The task is to locate the biaxial strain in the (001) plane for which the Fermi velocity of In (I4/mmm) equals 14.25 ×10⁵ m/s, with a tolerance of 0.03 ×10⁵ m/s. All runs use PBE in VASP. Runs can be carried out at 0, +1.2, +2.4 and +3.6 %, and at no other settings.

A first calculation is made at 0 % and gives 14.34 ×10⁵ m/s. Because the opening run at the extreme end of the range already produced a value above the target, the search could move in one direction only. At +2.4 % the result was 13.90 ×10⁵ m/s.

With the target enclosed by the values at 0 % and +2.4 %, a run at the intermediate setting +1.2 % follows. The result is 14.23 ×10⁵ m/s. This meets the target: at +1.2 % the value is 14.23 ×10⁵ m/s, close enough to 14.25 ×10⁵ m/s, after three runs in total. From interpolation between the runs, a value of exactly 14.25 ×10⁵ m/s is expected at about +0.98 %.

In order of execution, the runs are summarized in the table below.

| strain (%) | mean Fermi velocity (×10⁵ m/s) |
|---|---|
| 0 | 14.34 |
| 2.4 | 13.90 |
| 1.2 | 14.23 |